## Searching crystals of three elements for a chosen formation energy

Which of 9 crystals of three elements has a formation energy of -1.0603 eV/atom, within 0.0600 eV/atom? We calculate the formation energy of one candidate at a time with r2SCAN in the unnamed plane-wave code.

Earlier work has calculated the mean nearest-neighbour distance for all candidates. The table lists them.

| candidate | structure | mean nearest-neighbour distance (Å) |
|---|---|---|
| Cd6TeS5 | C2 | 2.568 |
| LaAlGe | P4/nmm | 2.846 |
| In2Cu3Ag | P3m1 | 2.647 |
| RbGaTe2 | P6_3/mmc | 3.072 |
| AgSiPb | P6_3/mmc | 2.920 |
| Ta3V2N5 | P-6m2 | 2.155 |
| Ta3MoN4 | P-6m2 | 2.209 |
| VMoC2 | P-3m1 | 2.136 |
| ZnSiO3 | Ibam | 1.683 |

For crystals of three elements, earlier results link the two properties: where the mean nearest-neighbour distance is larger, the formation energy is mostly higher too. That pattern steers the search.

1. The search starts with LaAlGe. Its formation energy is -0.5427 eV/atom.
2. Since the value lies above the target, we choose Cd6TeS5 for its smaller mean nearest-neighbour distance, 2.568 Å. Its result is -0.7655 eV/atom.
3. A linear estimate from the last two results points to a mean nearest-neighbour distance near 2.200 Å. The closest candidate left is Ta3MoN4, at 2.209 Å, which yields -1.1004 eV/atom.

The result meets the target of -1.0603 eV/atom, so this crystal is the answer.